The task is to find the biaxial strain in the (001) plane at which Si2GeO6 (C2) has a density of 3.111 g/cm³, within 0.008 g/cm³. I use PBEsol in VASP for the calculations. Runs are available at 0, +0.75, +1.5 and +2.25 % and at no other setting.

At 0 %, the first result is 3.170 g/cm³. The value so far is too high. Since stretching a crystal usually lowers its density, I know which side to search on, and I try +0.75 % next. It gives 3.133 g/cm³. A straight line through the last two runs reaches the target at about +1.20 %. The nearest setting available is +1.5 %, and it gives 3.094 g/cm³. The search ends without a match. The target of 3.111 g/cm³ lies between the results for +0.75 % and +1.5 %, which are neighbours, yet both miss the tolerance. I report +1.5 % as the closest, with 3.094 g/cm³. Interpolating linearly between the two gives about +1.17 %.